### Finding the biaxial strain in the (001) plane that gives Ga5As4P (Imm2) a target density

The question addressed here is what biaxial strain in the (001) plane gives Ga5As4P (Imm2) a density of 4.92 g/cm³, to within 0.01 g/cm³. Each step is a calculation with r2SCAN, carried out in VASP. The available settings are limited to -1.5, 0, +1.5 and +3 %.

Run 1 is at -1.5 % and gives 5.17 g/cm³. The current value is too high, and stretching a crystal usually lowers its density. The search therefore continued with +1.5 %, which produced 4.99 g/cm³. A straight line through the last two runs reaches the target at about +2.7 %. The nearest available setting is +3 %, which gives 4.92 g/cm³. The value is accepted, being within the tolerance, and the search ends.